For Ga3AsP2 (P3m1) we are looking for the pressure that gives a density of 4.673 g/cm³, with a tolerance of 0.020 g/cm³. The calculations use PBEsol in Quantum ESPRESSO 7.5. Keep in mind that runs are possible only at 0, 2, 4, 6 and 8 GPa, and at no other setting.

We begin at 0 GPa, which gives 4.573 g/cm³. The result is too low. It helps to recall that pressure raises the density. Following that, we try 4 GPa, which gives 4.787 g/cm³. A straight line through the last two runs reaches the target at about 1.9 GPa. The nearest setting we can use is 2 GPa, and it gives 4.684 g/cm³. This is close enough to 4.673 g/cm³, and we can stop after three runs.